## Finding the right share of La replaced by Y for the volume per atom of La3NbO7 (Cmcm)

In this part we want to find the share of La replaced by Y at which the volume per atom of La3NbO7 (Cmcm) reaches 14.9 Å³, within 0.1 Å³. To answer this we ran calculations with SevenNet-0+D3(BJ) in SevenNet 0.13.0. The runs were limited to 0, 33.3, 66.7, 83.3 and 100 %, so no other settings were available to us.

We started at 100 % and got 13.2 Å³.

The value from the first run, at the extreme setting, was too low. With only one direction left to go, we moved on to 66.7 %. This run gave 13.7 Å³.

The last step went the right way but not far enough, so we went on to 33.3 %. It gives 14.3 Å³.

Since the last step helped but did not reach the target, we continued to 0 %, which gives 14.9 Å³.

This is close enough to 14.9 Å³, and we are done after four runs.